Among 9 potassium-doped crystals, we look for a change in volume per atom of -0.424 % within 0.100 %, calculating one candidate after another with SevenNet-0 in SevenNet.

The table lists the distance to the site's neighbours for each candidate, taken from earlier calculations.

| candidate | crystal structure | defect | mean distance to neighbours (Å) |
|---|---|---|---|
| MoP | WC type | K-doped, cell of 36 atoms | 2.63 |
| Rb2Zr3OF12 | R-3m | K-doped, cell of 36 atoms | 2.84 |
| Sr2HfRuO6 | I4/m | K-doped, cell of 30 atoms | 2.91 |
| Cs2TeCl6 | Fm-3m | K-doped, cell of 36 atoms | 3.72 |
| SrTiO3 | cubic perovskite | K-doped, cell of 35 atoms | 2.85 |
| SrPt3P | P4/nmm | K-doped, cell of 30 atoms | 3.34 |
| Cs2NaInF6 | Fm-3m | K-doped, cell of 40 atoms | 2.51 |
| SrAl2Si2 | P-3m1 | K-doped, cell of 30 atoms | 3.27 |
| SrCuO2 | Cmcm | K-doped, cell of 32 atoms | 2.76 |

For potassium-doped crystals, earlier results link a larger distance to the site's neighbours to a smaller change in volume per atom in most cases. Candidates are picked with this in mind.

1. The first result, for K-doped Cs2NaInF6, is 3.568 %.
2. Too high. The next choice is K-doped SrPt3P, whose distance to the site's neighbours of 3.34 Å is larger, and its result is 0.069 %.
3. To bring the value down, the next candidate has a larger distance to the site's neighbours. This is K-doped Cs2TeCl6 at 3.72 Å, giving -1.640 %.

The search ends without a match. From the results so far and the rule that guided the search, the wanted crystal should have a distance to the site's neighbours between 3.34 Å and 3.72 Å, but none of the untried candidates lies in that range. The closest result was that of K-doped SrPt3P, at 0.069 %.